# Candidates among crystals that contain magnesium for a wanted band gap

The target was a band gap of 3.845 eV, within 0.200 eV. The candidates were 11 crystals that contain magnesium. I calculated one at a time, with HSE06 in the unnamed code. The structures were relaxed with PBEsol before these calculations. The mean atomic mass is already known for every candidate. Here it is:

```json
[
  {"candidate": "MgO", "structure": "wurtzite", "mean atomic mass (u)": 20.2},
  {"candidate": "MgZrTa2O8", "structure": "P2", "mean atomic mass (u)": 50.5},
  {"candidate": "Mg2CdFeO4", "structure": "P4/mmm", "mean atomic mass (u)": 35.1},
  {"candidate": "Mg5Cd2O7", "structure": "C2/m", "mean atomic mass (u)": 32.7},
  {"candidate": "MgO", "structure": "rock salt", "mean atomic mass (u)": 20.2},
  {"candidate": "CaMg2S3", "structure": "P-3m1", "mean atomic mass (u)": 30.8},
  {"candidate": "Mg3Hg3Te4Se2", "structure": "P3m1", "mean atomic mass (u)": 111.9},
  {"candidate": "Mg6As3P", "structure": "R-3m", "mean atomic mass (u)": 40.2},
  {"candidate": "Mg2TiO4", "structure": "spinel", "mean atomic mass (u)": 22.9},
  {"candidate": "MgSeO4", "structure": "Cmcm", "mean atomic mass (u)": 27.9},
  {"candidate": "SrMgO4", "structure": "I422", "mean atomic mass (u)": 29.3}
]
```

For crystals that contain magnesium, earlier results show a clear trend. A higher mean atomic mass usually means a smaller band gap. So I picked candidates with that in mind.

1. First up was Mg6As3P. The result was 1.327 eV.
2. The result was below the target. So I went to a lower mean atomic mass and chose MgO (rock salt) (20.2 u). That gave 6.500 eV.
3. A linear estimate from the last two results points to a mean atomic mass near 30.5 u. The closest remaining candidate is CaMg2S3 (30.8 u). The result was 3.831 eV.

This one fits, so I stopped here.